Finding a crystal with a given minimum direct gap among crystals of space group R3 that contain oxygen

The task is to find which of 11 crystals of space group R3 that contain oxygen has a minimum direct gap of 5.15 eV, give or take 0.10 eV. Each candidate is calculated in turn with r2SCAN, using VASP. These calculations start from structures that had already been relaxed, using LDA rather than the method applied here. We already know the mean atomic mass of all candidates. The table lists it.

```
candidate,mean atomic mass (u)
Sc3GaO6,30
MgTiBi2O6,59
HfTiMn2O6,43
MgZnGe2O6,33
Li2TaSbO6,41
MgHfBi2O6,72
TiPbBi2O6,77
LaScAlBiO6,52
MgZnSn2O6,42
SnPbBi2O6,84
MgZnSi2O6,24
```

Among crystals of space group R3 that contain oxygen, a higher mean atomic mass has mostly gone together with a smaller minimum direct gap in earlier results, and the search makes use of this. Starting with HfTiMn2O6, we find a minimum direct gap of 1.29 eV. This is too low, so the next candidate should have a lower mean atomic mass: MgZnSi2O6, with 24 u. It gives 5.83 eV. Following a straight line through the latest pair of results gives a mean atomic mass of about 27 u. At 30 u, Sc3GaO6 is the closest candidate left, and it gives 5.13 eV. That result lies within the tolerance, which makes this crystal the one being sought. The search ends after three runs.